**Crystals that contain selenium: looking for a chosen density**

Which of 14 crystals that contain selenium has a density of 9.126 g/cm³, within 0.200 g/cm³? We calculate the density one candidate at a time with PBEsol in VASP. Below is the mean atomic mass for all candidates, known before the search starts.

```
candidate     structure  mean atomic mass (u)
Ge2SeS           P4/mmm                    64
PdPtTe2Se2         P2/m                   119
Ge5Se4O          I4/mmm                    70
NbTl3Se2S2         Fmm2                   116
ZnCd7Se8           P3m1                    93
ZnGeSe3             R3c                    75
Mg3SeS2              R3                    36
Li2TaSe2          P-4m2                    71
Zn2HgSe2S          Imm2                    87
MgSe        zinc blende                    52
NaCu4Se4          P-3m1                    66
Sr6SeCN2         P4/mmm                    64
WSe3             P4/ncc                   105
PdSe           wurtzite                    93
```

Among crystals that contain selenium, a higher mean atomic mass has mostly gone with a higher density in earlier results. We use that to guide the choice.

1. The search begins with Sr6SeCN2. Its density is 4.312 g/cm³.
2. Below the target. PdPtTe2Se2 has a higher mean atomic mass, 119 u, and gives 8.989 g/cm³.

This is the crystal we were looking for, so the search stops here.